Tuning the band gap of Ge2SeS (Pmc2_1) through the biaxial strain in the (001) plane

The aim is to find the biaxial strain in the (001) plane at which Ge2SeS (Pmc2_1) has a band gap of 1.124 eV, to within 0.010 eV. Each run uses rev-vdW-DF2 in VASP. The accessible settings are limited to -1.2, 0, +1.2 and +2.4 %.

Starting at −1.2 %, the calculation returns 0.641 eV. A value too low at the extreme setting leaves settings on one side only. Of these, +1.2 % comes next. Its result is 1.130 eV.

This is within the tolerance, and the search ends. Exactly 1.124 eV would correspond, by interpolation, to about +1.17 %.